The aim is to identify, among 11 films that contain gallium, one whose ionisation energy equals 5.430 eV within 0.070 eV. Each candidate is calculated separately in GPAW using HSE06@PBE. The crystal structures had been relaxed with PBEsol before these calculations were performed. The following table lists the band gap of the candidates, taken from previous calculations.

\begin{tabular}{lrrr}
\hline
candidate & crystal structure & film & band gap (eV) \\
\hline
AlGaIn2P4(010) & Cm & 6.0 Å & 1.782 \\
GaAgTeSe(010) & Cc & 4.3 Å & 2.864 \\
Ga2O3(10-11) & R-3c & 6.2 Å & 4.446 \\
Ga5In3Bi2N10(11-20) & – & 8 Å, Bi at the surface & 2.438 \\
AlGa4InAs6(010) & Cm & 12.2 Å & 1.440 \\
Ga2InAs2P(100) & I-4m2 & 4.0 Å & 1.873 \\
Al2Ga2P3Cl3(100) & C2 & 20.5 Å & 1.949 \\
Al2Ga2P2NCl3(100) & – & 10 Å, N at the surface & 3.025 \\
Al2Ga2AsP2Cl3(100) & – & 10 Å, As at the surface & 2.023 \\
GaInP2(11-20) & P3m1 & 4.0 Å & 2.603 \\
Ga3AlN4(010) & Cm & 6.3 Å & 3.314 \\
\hline
\end{tabular}

Previous results for films that contain gallium suggest that the ionisation energy is mostly higher when the band gap is larger, and the candidates are chosen accordingly.

Calculated first, Al2Ga2P2NCl3(100) gives an ionisation energy of 7.027 eV. With the value too high, Ga2InAs2P(100) is chosen next for its smaller band gap of 1.873 eV. The calculation returns 5.369 eV. The deviation from the target is within the tolerance, which identifies this crystal as the one sought.